Aim: find the share of Lu replaced by Y at which LuZrHf2 (P-6m2) has a lattice parameter c of 10.517 Å, within 0.005 Å. Method: MACE-MPA-0, run in MACE 0.3.16. Calculations are limited to 0, 25, 50, 75 and 100 %.

Starting at 75 %, the value comes out at 10.488 Å. The value is below the target. With only one run the direction is unclear, so 100 % is tried next, giving 10.517 Å. That is within the tolerance, so the search ends here.